Crystals that contain tin with a prescribed density

Among 12 crystals that contain tin, one with a density of 6.2 g/cm³, within 0.2 g/cm³, is sought. Candidates are calculated one at a time with WC in SIESTA 5.4.2.

The candidates and their known mean atomic mass are these:

<table>
<tr><th>candidate</th><th>structure</th><th>mean atomic mass (u)</th></tr>
<tr><td>SnAs</td><td>rock salt</td><td>96.82</td></tr>
<tr><td>Hf2GeSnO8</td><td>Cmm2</td><td>56.36</td></tr>
<tr><td>Sn3Te2S</td><td>P-3m1</td><td>107.23</td></tr>
<tr><td>Si4Sn</td><td>Cm</td><td>46.21</td></tr>
<tr><td>Na2MgSn</td><td>P6_3/mmc</td><td>47.25</td></tr>
<tr><td>NaLaSn2S6</td><td>P4/mmm</td><td>59.17</td></tr>
<tr><td>SnPb3Te4</td><td>Pm-3m</td><td>156.34</td></tr>
<tr><td>Sn5Se2S3</td><td>R-3m</td><td>84.77</td></tr>
<tr><td>Cd2GeSnAs4</td><td>I-4</td><td>89.48</td></tr>
<tr><td>Ge3SnPb2</td><td>I-4m2</td><td>125.17</td></tr>
<tr><td>BaSrTiSnO6</td><td>Pmmm</td><td>48.75</td></tr>
<tr><td>SnBiF</td><td>P-6m2</td><td>115.56</td></tr>
</table>

Among crystals that contain tin, a higher mean atomic mass has mostly come with a higher density in earlier results, which guides the selection.

Starting with Hf2GeSnO8, the result is 7.9 g/cm³.

Since the result is too high, Si4Sn is taken next, with its lower mean atomic mass of 46.21 u. It gives 3.4 g/cm³.

Drawn through the last two results, a straight line meets the target at a mean atomic mass of about 52.53 u. Nearest among those left is BaSrTiSnO6, at 48.75 u. It yields 6.2 g/cm³.

This crystal is therefore the one sought, found after three runs.